Screening crystals of space group I4/mmm by maximum zone-centre phonon frequency without LO shift

Of 15 crystals of space group I4/mmm, one is sought whose maximum zone-centre phonon frequency without LO shift is 151.0 cm⁻¹, within 20.0 cm⁻¹. Runs use MACE-MPA-0 in MACE, one candidate after another.

The candidates, with their known mean atomic mass:

```
candidate    mean atomic mass (u)
InCd2SbO2                      82
Co2Cu                          60
Ta8Pd                         173
Co2Pt3Si10                     66
HfZn3                          94
Ni3Cu4                         61
Li2Nb2ZnO7                     31
ZrMn4Al8                       41
HfSi2N3                        46
TaW3Si8                        80
Sc2FeGe2Sn4                    85
W4N3                          111
Cu2Ir                         106
Al4Ga                          36
Al2TeO2                        43
```

For crystals of space group I4/mmm, earlier results link a higher mean atomic mass with a lower maximum zone-centre phonon frequency without LO shift in most cases. That trend steers the choice of candidate.

The search starts with Co2Pt3Si10, whose maximum zone-centre phonon frequency without LO shift comes out at 339.0 cm⁻¹. Since the value is too high, Cu2Ir is chosen for its higher mean atomic mass of 106 u. Its result is 207.0 cm⁻¹. On a linear estimate the target needs a mean atomic mass of about 123 u. Among the remaining candidates, W4N3 is closest at 111 u. Its result is 560.6 cm⁻¹. Against the rule of thumb, W4N3 ends up further from the target. Clearly mean atomic mass is not the only factor. The search goes on. Since the value is too high, Ta8Pd is chosen for its higher mean atomic mass of 173 u. Its result is 151.3 cm⁻¹. The crystal matches the target of 151.0 cm⁻¹, so no further crystals need checking.